Searching crystals of space group R-3m that contain nitrogen for a given shear modulus

The question here is which of 13 crystals of space group R-3m that contain nitrogen reaches a shear modulus of 78.0 GPa, within 6.0 GPa. Candidates are calculated one after the other with PBEsol, using the unnamed plane-wave code. The table below lists the formation energy of each candidate, taken from earlier calculations.

```
candidate  formation energy (eV/atom)
Al4InN5                        −0.961
Mg3ZnC4N8                      −0.503
Ti3N2                          −1.652
Zr3Ge3N8                       −0.673
Sc4GaN5                        −1.673
HfSi5N8                        −1.018
Sc4InN5                        −1.601
YSc2Ga2N5                      −1.187
Y3AlN4                         −1.569
MgZn3C4N8                      −0.188
Sc4AlN5                        −1.885
ScZrN2                         −2.045
ScTiN2                         −2.014
```

Within crystals of space group R-3m that contain nitrogen, previous results show an opposite trend between the two properties: as the formation energy increases, the shear modulus mostly decreases. The next candidate is chosen with this in mind.

First, Sc4InN5 is calculated. Its shear modulus is 139.5 GPa. That is above the target. The next candidate therefore has a higher formation energy: HfSi5N8, at −1.018 eV/atom, which gives 189.9 GPa. With HfSi5N8, the result went the wrong way. This shows that the formation energy is not the only factor, and the search continues from here. To bring the result down, the search picks a crystal with a higher formation energy: Mg3ZnC4N8 (−0.503 eV/atom). It gives 27.4 GPa. Drawing a straight line through the last two points gives a formation energy of roughly −0.663 eV/atom for the target, and the nearest remaining candidate, Zr3Ge3N8 (−0.673 eV/atom), yields 75.9 GPa. The search stops here, since this crystal is the one that was looked for.